# Pressure and the volume per atom of SrO (rock salt)

The aim was to find the pressure at which the volume per atom of SrO (rock salt) reached 15.658 Å³, within 0.070 Å³. Each run was a rigid-ion Morse calculation in LAMMPS. Runs were possible only at 0, 2, 4, 6 and 8 GPa.

The search began at 0 GPa, which gave 17.027 Å³. The last value was too high. The next setting, 4 GPa, was taken from the side indicated by the fact that pressure lowers the volume per atom, and the run gave 16.250 Å³.

Continuing the same way, the next run was made at 8 GPa, giving 15.643 Å³. That value was close enough to 15.658 Å³, and the search stopped there, having taken three runs. Interpolated between the runs, the setting for exactly 15.658 Å³ was about 7.90 GPa.